One of 14 crystals of two elements is to be identified whose density comes to 2.08 g/cm³, within 0.20 g/cm³. The candidates are calculated in turn with r2SCAN+D3(BJ) in GPAW.

The table below gives the known mean atomic mass of every candidate.

```
candidate            mean atomic mass (u)
TeO2 (Aea2)                          53.2
HgBr (wurtzite)                     140.2
GaS (P-6m2)                          50.9
InN (zinc blende)                    64.4
Se5S (P1)                            71.2
HgI2 (P4_2/nmc)                     151.5
TaS2 (R3m)                           81.7
SnS2 (I-42d)                         60.9
WO3 (Cmcm)                           58.0
AlP (rock salt)                      29.0
Li2O (antifluorite)                  10.0
HfSe2 (CdI2 type)                   112.1
SnI4 (P-43m)                        125.3
MgCl2 (R-3m)                         31.7
```

Among crystals of two elements, a higher mean atomic mass has mostly gone with a higher density in earlier results, and the choice is made accordingly. For TaS2, the first candidate, the calculation gives 7.00 g/cm³. Being above the target, the result points to a crystal with a lower mean atomic mass. For Li2O, with 10.0 u, the calculation gives 2.06 g/cm³. Since this crystal matches the target of 2.08 g/cm³, the search concludes with it.